Which pressure gives BaSi (Cmcm) the wanted lattice parameter c

To find the pressure at which the lattice parameter c of BaSi (Cmcm) is 4.080 Å, within 0.002 Å, I ran a series of calculations with PBEsol in SIESTA. I should add that I can only run the calculations at 0, 0.5, 1 and 1.5 GPa and at nothing in between.

At 0 GPa, the first calculation came out at 4.098 Å. Since the value was too high and pressure usually shortens the lattice parameters, the sensible next step was 1 GPa. It gave 4.065 Å.

From a linear estimate based on the last two runs, the target should lie near 0.55 GPa, so I went to the nearest available setting, 0.5 GPa, and got 4.081 Å. Since this lies within the tolerance, the search was complete after three runs.